This section finds the thickness of a hydrogen-capped film with (110) faces giving SiC (zinc blende) a band gap of 4.46 eV, within 0.05 eV, using GLLB-SC calculations in GPAW. Input structures: relaxed with r2SCAN. No runs are provided outside the set 4.6, 6.2, 7.7 and 9.2 Å.

A first calculation at 6.2 Å gives 4.14 eV. Below target, direction unknown. Next run at 9.2 Å: 3.47 eV. Wrong direction. Next run at 4.6 Å, on the opposite side: 4.46 eV. That lies within the tolerance, so no further runs are made.